At which biaxial strain in the (10-10) plane does the in-plane stress of ZrMoN2 (P-6m2) come to 4.228 GPa, within 0.700 GPa? I used SevenNet-0 calculations in SevenNet 0.13.0 to find out. The answer has to come from runs at -2, -1, +1 and +2 %, as I cannot run at any other setting.

The first run, at -2 %, gives -7.036 GPa. So far the value is too low. Since more stretching needs more tensile stress, I moved to +1 %, which gives 3.900 GPa. That result lies close enough to the target of 4.228 GPa, and the search stops after two runs.